Crystals that contain carbon: a search on transverse speed of sound

Question: which of 11 crystals that contain carbon has a transverse speed of sound of 3.645 km/s, within 0.100 km/s? We calculate the transverse speed of sound one candidate at a time, using PET-MAD-S 1.6 in UPET.

Earlier calculations give the volume per atom of each candidate. The table below lists them.

\begin{tabular}{lr}
\hline
candidate & volume per atom (Å³) \\
\hline
NbVCN (P3m1) & 9.86 \\
SiSn3C4 (P-43m) & 14.46 \\
NbAuGeC (R3m) & 17.84 \\
Hf3Nb5C8 (Amm2) & 11.62 \\
Si4PbC5 (I-4) & 11.66 \\
Ti4GeC3 (P-43m) & 15.23 \\
Ti4InSbC2 (P-6m2) & 14.95 \\
Zr2Ta4WC7 (Cm) & 11.49 \\
HfMoC (P3m1) & 13.91 \\
TaSi4Ge4C (R3m) & 19.29 \\
Ge3Sn2C (Imm2) & 22.09 \\
\hline
\end{tabular}

For crystals that contain carbon, earlier results link volume per atom and transverse speed of sound. As the volume per atom rises, the transverse speed of sound usually falls. The choice follows that link.

Candidate 1 is TaSi4Ge4C. It gives 2.565 km/s. The result is below the target. The next candidate should have a smaller volume per atom. We take Ti4GeC3, whose volume per atom is 15.23 Å³, and get 2.213 km/s. Ti4GeC3 went the wrong way. The volume per atom alone does not decide the outcome. Since the value is too low, we look for a smaller volume per atom. Hf3Nb5C8 has 11.62 Å³. It gives 4.312 km/s. The last two results suggest, by a straight line, a volume per atom of about 12.77 Å³. Among those left, Si4PbC5 is nearest with 11.66 Å³. It yields 5.224 km/s. The rule of thumb fails for Si4PbC5. Its result moved away from the target, so the volume per atom is not the whole story. Since the value is too high, we look for a larger volume per atom. Ti4InSbC2 has 14.95 Å³. It gives 3.679 km/s. This crystal matches the target within the tolerance. The search is done.